Finding the pressure that gives Al4SbAsP2 (Pmm2) the wanted density

For Al4SbAsP2 (Pmm2), we search for the pressure that gives a density of 3.29 g/cm³, within 0.01 g/cm³. Each run uses PET-OMat-S in UPET 0.3.1. We can run the calculations only at 0, 1.5, 3 and 6 GPa.

We start at 3 GPa and get 3.36 g/cm³. With the value too high, we turn to 0 GPa, because pressure raises the density. This run gives 3.22 g/cm³. Fitting a straight line to the last two runs puts the target near 1.5 GPa. We take 1.5 GPa, the closest setting, which yields 3.29 g/cm³. That is within the tolerance, so no further runs are needed.

For reference, the next table shows each run from this page in the order in which it was made.

| pressure (GPa) | density (g/cm³) |
|---|---|
| 3 | 3.36 |
| 0 | 3.22 |
| 1.5 | 3.29 |